### The lattice parameter c of Ta2Nb3N5 (C2/m) as a function of pressure

Goal: a lattice parameter c of 7.92 Å for Ta2Nb3N5 (C2/m), within 0.01 Å, by choice of pressure. The runs are done with PET-OMat-S in UPET 0.3.1. Only the settings 0, 2, 4 and 8 GPa are available for runs.

Starting at 0 GPa gives 7.97 Å. It is known that pressure usually shortens the lattice parameters. The value so far is too high, so the next run uses 4 GPa, with a result of 7.93 Å. With 7.93 Å at 4 GPa, the target of 7.92 Å is met after two runs.